The aim is to find the biaxial strain in the (0001) plane at which the product of resistivity and mean free path of CuPt (R-3m) reaches 8.45 ×10⁻¹⁶ Ω m², within 0.02 ×10⁻¹⁶ Ω m², using r2SCAN calculations in the unnamed code. For now, the runs are limited to the settings 0, +1, +2 and +3 %.

Starting at +3 %, the calculation gives 8.74 ×10⁻¹⁶ Ω m².

Starting from an end setting gave a result that is too high. The search therefore proceeds in the one direction left open, to +1 %, where the result is 8.44 ×10⁻¹⁶ Ω m².

This lies within the tolerance, so the search ends here.

An interpolation between the runs gives about +1.07 % for exactly 8.45 ×10⁻¹⁶ Ω m².